Locating a desired effective hole mass among crystals of four elements

This section looks among 14 crystals of four elements for one whose effective hole mass lies within 0.090 mₑ of 1.968 mₑ. Each candidate was calculated in turn with PBEsol in VASP 6.6.1.

Earlier calculations provide the following values of the minimum direct gap for the candidates.

```
candidate           minimum direct gap (eV)
LiMg2AlSe4 (I-42m)                      2.7
AlInB2P4 (Amm2)                         0.3
MgTeH2O5 (C2/c)                         2.4
KNa4CuSb2 (R-3m)                        1.0
K2ScTlBr6 (Fm-3m)                       2.7
TaNbZnO6 (P4_2nm)                       2.5
Rb2TlBiCl6 (Fm-3m)                      1.7
CaZn3SeS3 (P3m1)                        1.7
Li2WSnO6 (R3)                           3.0
TiNbSbO6 (P-1)                          2.3
BaSrSnO4 (Cmc2_1)                       2.9
Al4Ga2As3P3 (Pm)                        1.3
ZrHf2Si3N8 (P1)                         2.6
Al2B2AsP3 (Amm2)                        0.4
```

For crystals of four elements, earlier results indicate that the effective hole mass is mostly larger where the minimum direct gap is larger. I chose the candidates accordingly.

A first calculation for TaNbZnO6 gave 1.870 mₑ. To bring the value up, I chose ZrHf2Si3N8, whose minimum direct gap is larger at 2.6 eV. Its result was 1.536 mₑ. ZrHf2Si3N8 did not follow the expected trend, and its result lies further from the target. Factors other than the minimum direct gap evidently play a part. With the result too low, a larger minimum direct gap was called for, and Li2WSnO6 (3.0 eV) came next, giving 2.393 mₑ. This is too high, so I turned to a crystal with a smaller minimum direct gap: LiMg2AlSe4, whose minimum direct gap is 2.7 eV. It gave 0.622 mₑ. A straight line through the last two results put the target at a minimum direct gap of about 2.9 eV. Of the remaining candidates, BaSrSnO4 came nearest (2.9 eV) and gave 2.024 mₑ. With this result inside the tolerance, this crystal is the one sought, found after five runs.